### Exercise: the volume per atom of VNCl (Cmmm) as a function of the pressure

The task in this exercise is to find the pressure that brings the volume per atom of VNCl (Cmmm) to 13.55 Å³, to within 0.04 Å³, using PBE as implemented in the unnamed plane-wave code. Calculations are available only at the following settings: 0, 2, 4 and 6 GPa.

Starting at 4 GPa, the calculation yields 13.41 Å³.

So far the result is too low. We know that pressure lowers the volume per atom. Following that, the next run uses 2 GPa and yields 13.62 Å³. No setting meets the target of 13.55 Å³. Its value falls between the results for 2 GPa and 4 GPa, which are neighbours, but both miss it. Of the two, 2 GPa comes closest at 13.62 Å³, and linear interpolation places the target at about 2.7 GPa.